The aim is to identify, among 12 films with (10-10) faces, one whose electron affinity equals 3.67 eV within 0.06 eV. Each candidate is calculated separately in VASP 6.6.1 using r2SCAN.

For each candidate, the band gap is available from earlier work and appears in the table below.

| candidate | crystal structure | film | band gap (eV) |
|---|---|---|---|
| GaSb(10-10) | wurtzite | 3.8 Å | 1.5 |
| AlGa5N6(10-10) | P31m | 14.3 Å | 2.5 |
| BeS(10-10) | wurtzite | 14.8 Å | 4.0 |
| KAgBr2(10-10) | P-3m1 | 7.3 Å | 2.9 |
| GaSiO3(10-10) | P-31m | 8.1 Å | 3.8 |
| Cd2SeS(10-10) | P6_3mc | 3.7 Å | 2.1 |
| ThNa2F6(10-10) | P-62m | 5.2 Å | 7.1 |
| BP(10-10) | wurtzite | 13.8 Å | 0.7 |
| HgTe(10-10) | wurtzite | 8.0 Å | 1.0 |
| ZnPbSeS(10-10) | P6_3mc | 6.8 Å | 2.3 |
| YAuO2(10-10) | P6_3/mmc | 9.2 Å | 2.9 |
| InSb(10-10) | wurtzite | 11.9 Å | 0.8 |

Previous results for films with (10-10) faces suggest that the electron affinity is mostly smaller when the band gap is larger, and the candidates are chosen accordingly. The initial calculation, for KAgBr2(10-10), returns 2.82 eV. This lies below the target. With its smaller band gap of 1.5 eV, GaSb(10-10) is calculated next and gives 3.68 eV. The result is within the tolerance, and the search ends with this crystal.